Here is the question. At which biaxial strain in the (0001) plane does the strain normal to the plane of Si3Sn (P3m1) reach −0.532 %, within 0.060 %? We answer it with LAK calculations in VASP. There are runs at -2, -1, +1 and +2 %. Those are the only settings we can use.

Start with +1 %. The value comes out at −0.260 %.

Right now we are too high. From physics, a crystal that is stretched in a plane usually gets thinner across it. So the next run should use +2 %. That run gives −0.503 %.

This meets the target −0.532 % within the tolerance. No more runs are needed.